**The density of NbWMoSi6 (Fmm2) as a function of biaxial strain in the (001) plane**

The question is which biaxial strain in the (001) plane gives NbWMoSi6 (Fmm2) a density of 7.11 g/cm³, within 0.01 g/cm³. Runs at several settings with PBEsol in VASP answer it. For reference, the available settings are -0.8, 0, +0.8 and +1.6 %, and no others.

The first run, at +0.8 %, gives 7.20 g/cm³. It is known that stretching a crystal usually lowers its density. With the current value too high, the next setting to try is +1.6 %, which yields 7.11 g/cm³. This meets the target: at +1.6 %, the value is 7.11 g/cm³, after two runs in all.